Using VASP with PBE, we calculate the volume per atom of 10 crystals that contain lithium one at a time, until one reaches 9.50 Å³ within 0.50 Å³.

Each candidate's mean atomic mass is known beforehand and given below.

\begin{tabular}{lr}
\hline
candidate & mean atomic mass (u) \\
\hline
Li2Se (antifluorite) & 31.0 \\
Li4PtSb (P4/mmm) & 57.4 \\
Li2AlO (P3m1) & 14.2 \\
LiAl4O (Cmmm) & 21.8 \\
LiGeBr2 (P-3m1) & 59.8 \\
Li3V (Cu3Au type) & 17.9 \\
LiCl (P4\_2/mbc) & 21.2 \\
LiRe3 (P6\_3/mmc) & 141.4 \\
LiH (P3m1) & 4.0 \\
LiSe6 (P6/mmm) & 68.7 \\
\hline
\end{tabular}

Guiding the search is a trend seen earlier in crystals that contain lithium, whose members with a higher mean atomic mass mostly show a larger volume per atom. First up is Li2AlO: 12.90 Å³. With the result too high, we turn to LiH, which has a lower mean atomic mass (4.0 u). Result: 9.33 Å³. This crystal is the one sought, so the search ends after two runs.